## Shear strain between [11-20] and [1-100] as a control on the maximum zone-centre phonon frequency without LO shift of KNbO3 (R3m)

This search targets a maximum zone-centre phonon frequency without LO shift of 568.9 cm⁻¹, within 0.5 cm⁻¹, for KNbO3 (R3m). The variable is the shear strain between [11-20] and [1-100], and PBEsol calculations in VASP supply each value. We restrict the runs to 0, +1.5, +3 and +4.5 %, and no intermediate settings are computed.

At 0 %, the first calculation yields 566.4 cm⁻¹. With the first run at the edge of the range and its value too low, every remaining candidate lies on one side. The search turns to +1.5 % and obtains 567.8 cm⁻¹. A straight line through the last two runs reaches the target at about +2.7 %. The nearest available setting is +3 %, and it gives 570.1 cm⁻¹. Neither +1.5 % nor +3 % brings the result within the tolerance, although the target of 568.9 cm⁻¹ lies between their values. The search therefore reports +1.5 % as the closest, with 567.8 cm⁻¹, and estimates from a straight line between the two that the target lies at about +2.2 %.